Finding the share of Ti replaced by Ge that gives TiO2 (P6_222) the wanted mean nearest-neighbour distance

The question is at which share of Ti replaced by Ge the mean nearest-neighbour distance of TiO2 (P6_222) reaches 1.718 Å, within 0.001 Å. We answer it with rigid-ion Morse calculations in LAMMPS 22 Jul 2025. We can only run the calculation at a fixed set of settings, namely 0, 33.3, 66.7 and 100 %.

Our first setting is 0 %, and it gives 1.781 Å. So the opening run was at the edge of the range, and it gave too high a value. There is no room to go further out, which means every remaining candidate is on one side. We take 33.3 % next and get 1.744 Å. Using a straight line through the two latest runs, we'd expect the target at about 57 %. We run the nearest setting, 66.7 %, and get 1.722 Å. We moved in the right direction but fell short, so the next run is further on, at 100 %, giving 1.715 Å. Between 66.7 % and 100 % there is no other setting to try, and the target of 1.718 Å lies between their results. Neither is within the tolerance. The best we have is 100 %, with 1.715 Å. A straight-line interpolation suggests the target would sit near 86 %.

Here are all the runs described above, in the order they were made.

```
share replaced (%)  mean nearest-neighbour distance (Å)
0                                                 1.781
33.3                                              1.744
66.7                                              1.722
100                                               1.715
```